Using PBEsol0 in PySCF, we calculate the band gap of 12 crystals of two elements one at a time until one reaches 1.812 eV, within 0.080 eV. The structures used here had previously been relaxed with rev-vdW-DF2. For every candidate, the mean atomic mass is known in advance and is given in the following table.

```
candidate    structure  mean atomic mass (u)
WSe2          P6_3/mmc                113.93
HfS2          P6_3/mmc                 80.87
MoS2          P6_3/mmc                 53.36
SnO             Pmn2_1                 67.35
HfTe2         P6_3/mmc                144.56
MoSe2         P6_3/mmc                 84.63
Si3H             P-3m1                 21.32
BN                 R3m                 12.41
WS2           P6_3/mmc                 82.65
GaN        zinc blende                 41.87
WTe2          P6_3/mmc                146.35
MoTe2         P6_3/mmc                117.05
```

Among crystals of two elements, a higher mean atomic mass has mostly gone together with a smaller band gap in earlier results, and the search makes use of this.

A first calculation on HfTe2 yields 0.000 eV. Being below the target, this result leads us to MoSe2, which has a lower mean atomic mass of 84.63 u. The calculation returns 1.996 eV. Being above the target, this result leads us to WSe2, which has a higher mean atomic mass of 113.93 u. The calculation returns 2.114 eV. The value for WSe2 went away from the target rather than toward it. Clearly the mean atomic mass is not the whole story, and the search continues. Since the value is too high, we move to a crystal with a higher mean atomic mass, namely MoTe2 at 117.05 u. Its result is 1.773 eV. This crystal is therefore the one being looked for, and the search stops.